Question: at which share of Se replaced by S does the lattice parameter c of Ga2AgAsSe2 (I-4m2) come to 17.995 Å, within 0.040 Å? I answer it with WC calculations in SIESTA 5.4.2. The available settings are 0, 25, 50, 75 and 100 %, and nothing in between.

Starting point 100 %. Result: 17.464 Å. Since the first run sat at an extreme setting and gave too low a value, only one direction is left to search. The next run used 75 %. It gave 17.636 Å. From a straight line through the last two runs: about 23 %. Next run at 25 %, the closest I can use. Result: 18.009 Å. This result is within the tolerance, so no further runs are needed.